In this exercise, the shear strain between [001] and [100] is varied until the mean nearest-neighbour distance of Cu3Pd (P4/mmm) equals 2.5324 Å within 0.0040 Å. The values are calculated with PBEsol using VASP 6.6.1. Only the settings 0, +1.8, +3.6 and +5.4 % may be used for runs. Intermediate values are not accessible.

Starting at 0 %, we obtain 2.5802 Å. The first run was made at the extreme setting, and the value obtained is too high. Only settings on one side remain, so +1.8 % is taken next. It gives 2.5572 Å. From a linear estimate based on the last two runs, the target should be reached at about +3.7 %. The run at +3.6 %, the nearest possible setting, gives 2.5332 Å. The result is within the tolerance, so the target of 2.5324 Å is met and no further runs are needed.